**The mean nearest-neighbour distance of Hf2Ti3NbC6 (C2/m) as a function of biaxial strain in the (001) plane**

The aim of this series is to determine at which biaxial strain in the (001) plane the mean nearest-neighbour distance of Hf2Ti3NbC6 (C2/m) reaches 2.167 Å, within 0.003 Å. Calculations with PBE in GPAW 26.7.0 are used to answer this. It should be noted that results can be obtained only at -3.6, -2.4, -1.2 and 0 %.

The initial run was made at 0 % and produced 2.212 Å. Because stretching a crystal usually moves its atoms apart, a value that is too high indicates which side of the range to pursue. The run at -1.2 % was chosen on that basis and yields 2.195 Å. A straight line through the last two runs reaches the target at about -3.2 %. The nearest available setting is -3.6 %, which gave 2.144 Å. On a straight-line estimate through the last two results, the target lies at about -2.5 %. The next run was therefore made at -2.4 %, the nearest possible setting, and gave 2.169 Å. The search is therefore complete, having required four runs in total.